Here is the search for a longitudinal speed of sound of 5.2 km/s, within 0.1 km/s, among 8 crystals that contain sulfur. The longitudinal speed of sound was calculated for one candidate at a time, with PET-OMat-S in UPET. The table below gives the volume per atom for each candidate, taken from earlier calculations.

| candidate | volume per atom (Å³) |
|---|---|
| Pt4Se3S (P-1) | 19.575 |
| Mn2TeS (Cm) | 26.722 |
| In2CdS4 (spinel) | 23.907 |
| TiNbS4 (P2_1/c) | 19.662 |
| Nb5TeSeS2 (Cm) | 18.848 |
| Ga2S3 (R-3c) | 18.770 |
| Na3BSeS2 (C2/c) | 22.602 |
| BaPbS2 (P2_1/c) | 31.863 |

I chose candidates with one trend in mind: in earlier results for crystals that contain sulfur, those with a larger volume per atom tend to have a lower longitudinal speed of sound.

First up was Na3BSeS2, at 3.6 km/s. The value falls short, which calls for a smaller volume per atom. Ga2S3, with 18.770 Å³, gave 5.2 km/s. With 5.2 km/s, Ga2S3 is within range of 5.2 km/s, which ended the search after two runs.